This search finds the biaxial strain in the (001) plane that brings the volume per atom of CdCu (CsCl type) to 16.313 Å³, with a tolerance of 0.004 Å³. All runs were done with PET-OMat-S in UPET 0.3.1. For this question, the choice is limited to 0, +0.5, +1 and +1.5 %, since those are the only settings at which runs are possible.

Starting at +1 %, we obtain 16.341 Å³. At this point the result is too high. It is known that stretching a crystal usually gives it more volume. Following that, the next run uses 0 %, and the value there is 16.289 Å³. From a linear estimate through the last two points, the target should be reached at roughly +0.46 %. Running at the nearest setting, +0.5 %, gives 16.313 Å³. This is acceptably close to the target of 16.313 Å³, so the search is complete.